Search over biaxial strain in the (0001) plane for a set strain normal to the plane in MoTeS (P3m1)

This search looks for the biaxial strain in the (0001) plane giving MoTeS (P3m1) a strain normal to the plane of -0.43 %, with a tolerance of 0.04 %. Each run is a PBE+D3(BJ) calculation in VASP. We can run at -1, -0.5, +0.5 and +1 % and at no other settings.

The first run, at -1 %, gives 0.44 %.
Current result too high. Physically, a crystal that is stretched in a plane usually gets thinner across it. That points towards -0.5 %, which returns 0.22 %.
Drawing a straight line through the last two points puts the target near +0.98 %. We run the nearest available setting, +1 %, and get -0.42 %.
This meets the target of -0.43 % to within the tolerance, and the search ends.

Table of runs below, listed in the order they were carried out.

| strain (%) | normal strain (%) |
|---|---|
| -1 | 0.44 |
| -0.5 | 0.22 |
| 1 | -0.42 |